### Which of the crystals of the NiAs type that contain sulfur has the wanted density of states near the Fermi level?

This example searches among 10 crystals of the NiAs type that contain sulfur. The goal is a density of states near the Fermi level of 0.21 states/eV per atom, within 0.02 states/eV per atom. Each run calculates one candidate with PBEsol in GPAW.

We already know the volume per atom of every candidate from earlier calculations. The values are as follows.

```
candidate,volume per atom (Å³)
FeS,11.842
CoS,11.961
PtS,16.223
LuS,19.164
ScS,17.358
YS,20.813
SnS,23.611
MoS,13.996
InS,21.742
VS,12.897
```

To choose, we look at earlier results for crystals of the NiAs type that contain sulfur. There, a lower density of states near the Fermi level mostly goes with a larger volume per atom.

The search begins with InS, which gives 0.32 states/eV per atom. Too high. We move to a larger volume per atom and choose SnS (23.611 Å³). This gives 0.21 states/eV per atom. This matches the target of 0.21 states/eV per atom, so this crystal is the answer.